The question here is which of 14 crystals of space group Amm2 that contain arsenic has a mean nearest-neighbour distance of 2.4568 Å, to within 0.0080 Å. I calculated the mean nearest-neighbour distance of the candidates one after another with r2SCAN, using the unnamed plane-wave code. For all candidates the mean atomic mass is available beforehand. I list it in the following table.

| candidate | mean atomic mass (u) |
|---|---|
| La2Pd4As3P | 96 |
| Al2In2AsP3 | 56 |
| AlGa3SbAsP2 | 62 |
| Ga4SbAs3 | 78 |
| Al2Ga2SbAs3 | 67 |
| Ga4Sb3As | 90 |
| GaIn3As2P2 | 78 |
| Al4Sb3As | 69 |
| Al2In2BiAs3 | 90 |
| In4SbAs3 | 101 |
| Al2In2SbAs3 | 79 |
| Ga3InAsN3 | 55 |
| GaAl3As4 | 56 |
| Al10GaInAs12 | 56 |

For crystals of space group Amm2 that contain arsenic, previous results indicate that the mean nearest-neighbour distance is mostly larger when the mean atomic mass is higher. This guided my selection.

My first calculation was for In4SbAs3, giving 2.6687 Å. The value exceeds the target. I therefore chose a candidate with a lower mean atomic mass, namely Ga4SbAs3 (78 u), and obtained 2.4772 Å. That is too high. Moving to a lower mean atomic mass, I calculated Al4Sb3As, whose mean atomic mass is 69 u, and found 2.5757 Å. With Al4Sb3As, the value went the wrong way, despite the rule of thumb. I conclude that the mean atomic mass is not all that counts, and I continued with the remaining candidates. With the result too high, I selected GaAl3As4, which has a lower mean atomic mass of 56 u. It yielded 2.4564 Å. The crystal thus meets the criterion, and the search was complete after four runs.